## Worked example: choosing from films with (001) faces by electron affinity

The task is to find, among 12 films with (001) faces, a crystal whose electron affinity is 4.41 eV within 0.20 eV. Each candidate is calculated in turn with PBE, using CP2K. Before these calculations were made, each structure was relaxed using r2SCAN.

For each candidate the band gap has been calculated before, and the values are listed in the table.

| candidate | crystal structure | film | band gap (eV) |
|---|---|---|---|
| CsI3(001) | Pnma | 10.5 Å | 1.867 |
| Mg4Zn3O7(001) | C2/m | 13.4 Å | 1.783 |
| GeO2(001) | P4_12_12 | 7.2 Å | 2.252 |
| MgTiO3(001) | C2/m | 19.1 Å | 2.828 |
| Li2TiF6(001) | P4_2/mnm | 4.5 Å | 4.693 |
| RbCl(001) | rock salt | 16.7 Å | 4.805 |
| SnO2(001) | Pbcn | 7.9 Å | 0.602 |
| MgTi2O5(001) | Cmcm | 15.0 Å | 2.191 |
| Sc2AlN3(001) | C2/m | 17.7 Å | 0.643 |
| SrHfO3(001) | Pnma | 11.5 Å | 3.715 |
| HfO2(001) | Pnma | 13.0 Å | 3.714 |
| Ag2CO3(001) | P2_1/m | 4.9 Å | 1.471 |

For films with (001) faces, earlier results indicate that the electron affinity is mostly smaller where the band gap is larger. We let this steer the search.

We begin with RbCl(001), and its electron affinity is found to be 1.20 eV.

To bring the value up, we move to Ag2CO3(001), whose band gap of 1.471 eV is smaller. Its result is 4.32 eV.

With this result we have found the crystal sought, and the search ends.